This workflow looks for the strain along [0001] under uniaxial stress that brings the volume per atom of SiC (P6_3mc) to 10.59 Å³, with a tolerance of 0.01 Å³. The calculations use PBE in the unnamed plane-wave code. Runs are available only at the following settings: 0, +1, +2 and +3 %.

The starting point is +3 %, and the result there is 10.76 Å³. So far the value is too high. It is known that stretching a crystal usually gives it more volume, and this points to +1 % as the next setting. The run there returns 10.59 Å³. That is close enough to the target of 10.59 Å³, and the search stops after two runs.